Which crystal, of 13 crystals of four elements, reaches a band gap of 1.4 eV, within 0.1 eV? Candidates are calculated singly with AM05 in SIESTA 5.4.2. The crystal structures were relaxed beforehand with PBE.

Known mean atomic mass of the candidates:

\begin{tabular}{lrr}
\hline
candidate & structure & mean atomic mass (u) \\
\hline
Ta2WSi3C6 & P3m1 & 59 \\
SrLi2Ta2S7 & I4/mmm & 57 \\
Ga2InSbAs2 & P3m1 & 88 \\
Sc3AlGa2N6 & Cm & 32 \\
MgPbSeS & Pmm2 & 86 \\
ZrTiPb2O6 & P4/mmm & 65 \\
LuYAl2O6 & P-3m1 & 41 \\
La2TiAl3O9 & Cmmm & 37 \\
Na2TaNbO6 & P4/m & 42 \\
In4Ni6AuPd & Pmm2 & 93 \\
ZrHfNbN3 & P3m1 & 67 \\
Al2Ga2AsP3 & Pm & 45 \\
Al3B2As3P2 & R3m & 39 \\
\hline
\end{tabular}

Earlier results for crystals of four elements suggest that a higher mean atomic mass usually comes with a smaller band gap. The search uses this.

1. Starting with In4Ni6AuPd gives 0.0 eV.
2. Too low. Next comes ZrHfNbN3, with a lower mean atomic mass of 67 u. Result: 0.0 eV.
3. That is too low, so the next candidate has a lower mean atomic mass: LuYAl2O6, at 41 u. It gives 3.4 eV.
4. A linear estimate from the last two results gives a mean atomic mass of about 56 u. The closest remaining candidate is SrLi2Ta2S7, with 57 u. It gives 0.0 eV.
5. A straight line through the last two results puts the target at a mean atomic mass of about 50 u. Al2Ga2AsP3 comes nearest among those left, at 45 u, and gives 1.4 eV.

This is the crystal that was looked for, so the search ends.